At which pressure does the lattice parameter c of ZrWMo2Te6Se2 (Pm) reach 12.9715 Å, within 0.0300 Å? Calculations with LDA in SIESTA 5.4.2 are used to find it. The available settings are 0, 2, 4 and 8 GPa, and runs at any other setting are not possible.

At 0 GPa, the result is 13.6326 Å.

Because pressure usually shortens the lattice parameters, a value that is too high calls for a move toward 2 GPa. That run gives 13.3450 Å.

A straight line through the last two runs reaches the target at about 4.6 GPa. The nearest available setting is 4 GPa, which gives 13.2132 Å.

From the last two runs, a linear estimate gives roughly 7.7 GPa. The closest setting that can be used is 8 GPa. It yields 12.9781 Å.

That meets the target of 12.9715 Å. Search complete.